The task was to find a crystal with a band gap of 2.97 eV, within 0.10 eV, among 10 crystals of four elements. Calculations used LAK in VASP 6.6.1, one crystal after another. Before these calculations, the structures were relaxed with PBE.

The mean atomic mass was already known for every candidate. It is listed below.

| candidate | structure | mean atomic mass (u) |
|---|---|---|
| Al2BSbAs2 | Cm | 56.06 |
| AlGaIn2O6 | R3 | 42.23 |
| Zr2HfTiO8 | P-4m2 | 44.73 |
| NaLiTa2O6 | R32 | 48.78 |
| Mn2Ni6Pd3Pt | Pmm2 | 81.36 |
| BaRu2PbO6 | Imm2 | 64.27 |
| Li3PSeS3 | Ama2 | 28.37 |
| Na2TaNbO6 | R3 | 41.58 |
| TaVSnC | Pmm2 | 90.65 |
| Li4In2CdPd | R3m | 59.53 |

Earlier results for crystals of four elements showed a pattern. Those with a higher mean atomic mass mostly had a smaller band gap. This guided the choice.

Al2BSbAs2 was calculated first. The band gap was 0.43 eV. This was too low. We picked Li3PSeS3, with a lower mean atomic mass of 28.37 u. The result was 3.01 eV. This was the one. It met the target of 2.97 eV, and the search ended after two runs.